To find a formation energy of -2.0195 eV/atom within 0.0800 eV/atom among 9 crystals of space group P-1, the candidates are calculated one by one with r2SCAN in the unnamed code. For each candidate, the mean nearest-neighbour distance is known from earlier calculations and is given below.

```
candidate   mean nearest-neighbour distance (Å)
AlGa3As2P2                                2.359
PdPt3Si4                                  2.421
ZrSiGeSnO8                                1.855
Al2AgAu                                   2.620
NbAsO4                                    1.811
TiTa8NbMo2                                2.764
Na4Ag5P3                                  2.496
Zr3HfSi8                                  2.563
RuP3                                      2.228
```

For crystals of space group P-1, earlier results indicate that the mean nearest-neighbour distance and the formation energy mostly rise together: a larger mean nearest-neighbour distance tends to accompany a higher formation energy. The choice of candidates follows this.

The first candidate is Al2AgAu, with a formation energy of -0.2127 eV/atom. The result lies above the target. The search therefore moves to ZrSiGeSnO8, whose mean nearest-neighbour distance is smaller at 1.855 Å, and obtains -2.4681 eV/atom. The result lies below the target. The search therefore moves to RuP3, whose mean nearest-neighbour distance is larger at 2.228 Å, and obtains -0.6077 eV/atom. After three runs, the search is closed without a result. The rule used to guide it, combined with the values found, requires a mean nearest-neighbour distance between 1.855 Å and 2.228 Å, and none of the candidates not yet tried lies in that range. Of the crystals computed, ZrSiGeSnO8 came closest, with -2.4681 eV/atom.